Question: at which biaxial strain in the (111) plane does the density of CaTe (rock salt) reach 4.39 g/cm³, within 0.01 g/cm³? Answered with PBE+rVV10L calculations in VASP. Calculations can be done at -3, -2, -1 and 0 % only.

Initial setting 0 % gives 4.34 g/cm³.

Current value: too low. It is known that stretching a crystal usually lowers its density. This points to -1 % as the next setting, and it gives 4.39 g/cm³. This meets the target within the tolerance, and no further runs are needed.